## Matching a target volume per atom within a set of crystals of space group R3m

Sequential PBE calculations in VASP 6.6.1 are used to identify, among 13 crystals of space group R3m, a crystal with a volume per atom of 36.494 Å³ within 0.800 Å³. Prior values of mean atomic mass for every candidate are given in the table below.

| candidate | mean atomic mass (u) |
|---|---|
| Co3Cu3Sn2 | 76 |
| GeSn6C9 | 56 |
| B2SbN | 39 |
| Si7Ge3 | 41 |
| AlInB2P4 | 36 |
| CdPb4Te4Se | 153 |
| GaInO3 | 47 |
| AlIn6Sb3As4 | 99 |
| Al4BAs5 | 49 |
| VAlC2 | 25 |
| AlGa3InAs5 | 73 |
| GaBAs2 | 58 |
| Tl2GeI3Cl3 | 108 |

Candidates are ordered using a trend found earlier for crystals of space group R3m, in which a higher mean atomic mass mostly goes with a larger volume per atom. The search starts with GeSn6C9: 15.267 Å³. The last value lies below the target. Moving to a higher mean atomic mass, Tl2GeI3Cl3 (108 u) is calculated, and 36.794 Å³ is obtained. This is the crystal that was sought, and the search ends.